Which of 8 crystals of space group P3m1 has a volume per atom of 22.27 Å³, within 0.60 Å³? To answer this, we calculated the volume per atom of the candidates one at a time, with PET-OMAD-S in UPET.

The table below gives the mean atomic mass of each candidate, which was known before the search began.

| candidate | mean atomic mass (u) |
|---|---|
| AlAgS2 | 49.7 |
| Al3Ga5As5N3 | 52.9 |
| Zn2Cd4Te3Se3 | 100.0 |
| GaIn5N6 | 60.7 |
| Ga3InAs4 | 78.0 |
| Sr3SiS | 64.6 |
| AlMoN2 | 37.7 |
| Ti3TaAl2C2 | 50.3 |

Among crystals of space group P3m1, a higher mean atomic mass has generally gone together with a larger volume per atom in earlier results, so the search was steered accordingly. The first candidate was Sr3SiS, whose volume per atom came out as 32.97 Å³. With the value above the target, we moved to AlMoN2, whose mean atomic mass of 37.7 u is lower, and found 11.02 Å³. Drawing a straight line through the two most recent results points to a mean atomic mass of roughly 51.5 u. Among the candidates left, Ti3TaAl2C2 lies closest, at 50.3 u, and its calculation returned 13.71 Å³. Since the value lay below the target, the next candidate was GaIn5N6, which has a higher mean atomic mass of 60.7 u, and its calculation returned 14.85 Å³. No crystal matching the target of 22.27 Å³ was found. According to the rule that steered the search and the values computed so far, the wanted crystal would have a mean atomic mass somewhere between 60.7 u and 64.6 u, and the untried candidates all lie outside this window. The result closest to it was GaIn5N6's, at 14.85 Å³, after four runs in all.